This entry searches 15 germanium-doped crystals that contain nitrogen for a maximum gap near the Fermi level of 0.89 eV within 0.10 eV, calculating one candidate at a time by r2SCAN in the unnamed code.

From earlier calculations, the candidates have the distances to the site's neighbours shown here.

| candidate | crystal structure | defect | mean distance to neighbours (Å) |
|---|---|---|---|
| InB2N3 | Cmc2_1 | Ge-doped, cell of 48 atoms | 1.86 |
| BaHfN2 | P4/nmm | Ge-doped, cell of 32 atoms | 2.56 |
| MgCN2 | R-3m | Ge-doped, cell of 64 atoms | 1.75 |
| Sc2InN3 | Immm | Ge-doped, cell of 30 atoms | 2.53 |
| Li2PNO2 | Cmc2_1 | Ge-doped, cell of 36 atoms | 1.79 |
| AlGa5N6 | P3m1 | Ge-doped, cell of 48 atoms | 1.91 |
| AlIn3N4 | Pm | Ge-doped, cell of 32 atoms | 1.92 |
| Sn3N4 | P6_3/m | Ge-doped, cell of 28 atoms | 2.39 |
| AlN | wurtzite | Ge-doped, +2.4% biaxial strain in the (0001) plane, cell of 72 atoms | 2.05 |
| GaInN2 | Cm | Ge-doped, cell of 36 atoms | 1.92 |
| NaNO3 | R-3c | Ge-doped, cell of 30 atoms | 1.69 |
| Si2CN4 | Aea2 | Ge-doped, cell of 28 atoms | 1.65 |
| Al3GaIn2N6 | P3m1 | Ge-doped, cell of 36 atoms | 2.42 |
| MnCN2 | R-3m | Ge-doped, cell of 32 atoms | 1.79 |
| GaN | wurtzite | Ge-doped, cell of 36 atoms | 1.90 |

Earlier results for germanium-doped crystals that contain nitrogen show that those with a larger distance to the site's neighbours mostly have a smaller maximum gap near the Fermi level, and I use this to guide the choice. Ge-doped GaInN2 comes first and gives 0.65 eV. That is too low, so I turn to a crystal with a smaller distance to the site's neighbours: Ge-doped InB2N3, whose distance to the site's neighbours is 1.86 Å. It gives 0.82 eV. So this is the crystal the search was meant to find.